Tuning the band gap of B2PN (P3m1) by strain along [0001] under uniaxial stress

The question is which strain along [0001] under uniaxial stress brings the band gap of B2PN (P3m1) to 0.15 eV, within 0.01 eV. It is answered with PW91 in ABINIT 10.8.3. Structure relaxation was done with PBEsol prior to the calculations listed here. Values are available at 0, +1, +2 and +3 %. Other settings have no entries.

The search begins at 0 %, with a result of 0.31 eV.

The first run used a setting at one end of the range. Its result was too high. Only settings on one side are left. The next run uses +1 % and gives 0.26 eV.

A straight line through the last two runs reaches the target at about +3.2 %. The nearest available setting is +3 %. It gives 0.15 eV.

The target is met within the tolerance. The search ends after three runs.